The task was to find which of 10 crystals that contain zirconium had a formation energy of -1.42 eV/atom, within 0.09 eV/atom. The formation energy was calculated with PBE in VASP for one candidate at a time.

For each candidate, the mean nearest-neighbour distance was known from earlier calculations. The values were as follows.

| candidate | structure | mean nearest-neighbour distance (Å) |
|---|---|---|
| Zr5Bi3P | P6_3/mcm | 2.8508 |
| ZrRuPb2O6 | P4/mmm | 2.1841 |
| ZrHfNi6 | P-6m2 | 2.5279 |
| Sc2ZrPbO6 | R32 | 2.0655 |
| ZrGeO4 | P4/mmm | 2.1494 |
| Zr3HfSe8 | Pmmm | 2.7895 |
| ZrHfTi2O8 | Cmm2 | 1.9868 |
| ZrRuSn2O6 | R3m | 2.0777 |
| ZrMnAlCo | F-43m | 2.6347 |
| ZrHf3AsC3 | Pmmm | 2.3590 |

For crystals that contain zirconium, earlier results had shown that a larger mean nearest-neighbour distance mostly went with a higher formation energy. The next candidate was chosen with this in mind. The search began with ZrHfNi6. Its formation energy came out as -0.50 eV/atom. This was too high, so a crystal with a smaller mean nearest-neighbour distance was chosen next: ZrGeO4, whose mean nearest-neighbour distance was 2.1494 Å. It gave -2.07 eV/atom. A linear estimate from the last two results placed the target at a mean nearest-neighbour distance of about 2.3061 Å. The nearest candidate left was ZrHf3AsC3 (2.3590 Å), which gave -0.79 eV/atom. A linear estimate based on the last two results gave a mean nearest-neighbour distance of about 2.2558 Å. The closest remaining candidate, ZrRuPb2O6 at 2.1841 Å, gave -1.69 eV/atom. In total, four runs were made. Judging from the results and the rule used for the search, the mean nearest-neighbour distance of the wanted crystal was expected to lie between 2.1841 Å and 2.3590 Å. None of the remaining candidates had a mean nearest-neighbour distance in this range, so the search ended there. The closest value had been -1.69 eV/atom, obtained for ZrRuPb2O6.